We look for the biaxial strain in the (0001) plane that brings the minimum direct gap of Al5As4P (R3m) to 1.978 eV within 0.010 eV, using PBEsol in VASP. Runs are possible at -1, -0.5, 0, +0.5 and +1 %, and at no other setting.

The first run, at −1 %, gives 2.059 eV.

We start at the end of the available settings, and the value comes out too high. The remaining settings all lie on one side, so we take 0 % next and find 1.973 eV.

That is close enough to the target 1.978 eV, and the search ends. It takes two runs in total.

Between the runs, an interpolation places the exact value of 1.978 eV near −0.058 %.